Finding the pressure at which SrTi2SnS6 (P4/mmm) reaches the wanted lattice parameter a

The task is to find the pressure giving SrTi2SnS6 (P4/mmm) a lattice parameter a of 4.6838 Å, to within 0.0070 Å. Runs are done with PBEsol in VASP 6.6.1. At present, runs can be done only at 0, 2, 4 and 6 GPa.

At 0 GPa, the first run gives 4.6971 Å. So far the result is too high, and pressure usually shortens the lattice parameters. The search therefore moves to 4 GPa, giving 4.6292 Å.

The target is bracketed by 0 GPa and 4 GPa. At 2 GPa, between them, the result is 4.6615 Å. Neither 0 GPa nor 2 GPa, adjacent among the available settings, comes within tolerance of the target, although 4.6838 Å lies between their results. The nearer one is 0 GPa (4.6971 Å). Interpolating linearly, the target would be reached at about 0.7 GPa.